## Screening crystals that contain silicon for a set maximum zone-centre phonon frequency without LO shift

Among 10 crystals that contain silicon, we search for one with a maximum zone-centre phonon frequency without LO shift of 387 cm⁻¹, within 20 cm⁻¹, calculating each candidate in turn with PET-OMAD-S in UPET 0.3.1.

The table below shows the mean nearest-neighbour distance of every candidate, taken from earlier calculations.

| candidate | structure | mean nearest-neighbour distance (Å) |
|---|---|---|
| Ti7TaSiC3 | Cm | 2.1254 |
| Cu2SiO3 | Cmc2_1 | 1.7093 |
| Si9C | R3m | 2.2096 |
| YNi2Si2 | I4/mmm | 2.4287 |
| V2SiC | R-3m | 2.1516 |
| Si2Ge2PbC | P3m1 | 2.2740 |
| Si7SnC8 | F-43m | 1.9033 |
| Si3Ge3N8 | P-6 | 1.7663 |
| ZrNiSi | Pnma | 2.4597 |
| WSi | CsCl type | 2.6262 |

For crystals that contain silicon, earlier results link the two properties in opposite directions: where the mean nearest-neighbour distance is larger, the maximum zone-centre phonon frequency without LO shift is mostly lower. That pattern steers the search. The search starts with Cu2SiO3. Its maximum zone-centre phonon frequency without LO shift is 1008 cm⁻¹. Since the value lies above the target, we choose ZrNiSi for its larger mean nearest-neighbour distance, 2.4597 Å. Its result is 401 cm⁻¹. With that, the search finds its crystal and ends.